# Locating the biaxial strain in the (001) plane at which B2SbAs (P-4m2) attains a target minimum direct gap

Using GPAW at the HSE06@PBE level, we search for the biaxial strain in the (001) plane at which B2SbAs (P-4m2) attains a minimum direct gap of 0.98 eV, to within 0.05 eV. Structural relaxation was carried out beforehand at the PBEsol level. The settings considered here are limited to 0, +1.2, +2.4 and +3.6 %.

Starting at 0 %, we obtain 1.44 eV.

With the extreme setting yielding an excessive value in the first run, the remaining candidates all lie on a single side. The subsequent calculation at +2.4 % returns 1.09 eV.

A linear estimate based on the last two runs places the target near +3.2 %. The closest setting available is +3.6 %, which yields 0.85 eV.

The search terminates without success. The settings +2.4 % and +3.6 %, which are neighbours in the available range, bracket 0.98 eV without either meeting the tolerance. Of these, +2.4 % comes closest, with 1.09 eV, and linear interpolation suggests approximately +3.0 %.